The question is at which biaxial strain in the (10-10) plane the in-plane stress of CoPd (R-3m) reaches 5.30 GPa, within 0.50 GPa. I answered it with PBEsol calculations in VASP. Calculations can only be done at -1.5, -0.75, +0.75 and +1.5 %.

The first run, at −0.75 %, gives −2.83 GPa.

So far the value is too low. The next setting follows from the fact that more stretching needs more tensile stress, which points to +0.75 %. Its result is 2.64 GPa.

A linear estimate from the last two points puts the target near +1.48 %. The closest setting that can be run is +1.5 %, and it gives 5.11 GPa.

That is within the tolerance, so the search stops here.